### Picking a crystal by its density among crystals of space group P1 that contain sulfur

The goal: among 12 crystals of space group P1 that contain sulfur, find a density of 5.52 g/cm³. Within 0.06 g/cm³ is fine. The density comes from HSE06, run in the unnamed code, candidate by candidate.

What we know going in is the mean atomic mass of every candidate:

| candidate | mean atomic mass (u) |
|---|---|
| InCuTeS | 84.5 |
| In4Cu4TeSe3S4 | 75.4 |
| Zn2HgS3 | 71.3 |
| In4Cu4Te3SeS4 | 81.5 |
| In2Cu2TeSeS2 | 78.4 |
| CdAg2SnTe3S | 107.7 |
| ScAlCu2SeS3 | 46.8 |
| GaAg2BSe3S | 70.7 |
| Ga2CuAgTe2SeS | 84.6 |
| AlGaCu2SeS3 | 49.9 |
| AlTlCu2SeS3 | 66.7 |
| AlInCu2SeS3 | 55.5 |

Earlier results on crystals of space group P1 that contain sulfur tell us something. Mean atomic masses and densities mostly rise together there. A higher mean atomic mass points to a higher density. That guides the search. The first run is AlTlCu2SeS3, and it gives 5.21 g/cm³. That's below the target. We go for a higher mean atomic mass: Zn2HgS3, with 71.3 u. Result: 5.97 g/cm³. Draw a straight line through the last two results. Target at a mean atomic mass of about 68.6 u. So we take GaAg2BSe3S, whose mean atomic mass is 70.7 u. That gives 5.53 g/cm³. This crystal fits. The search ends here.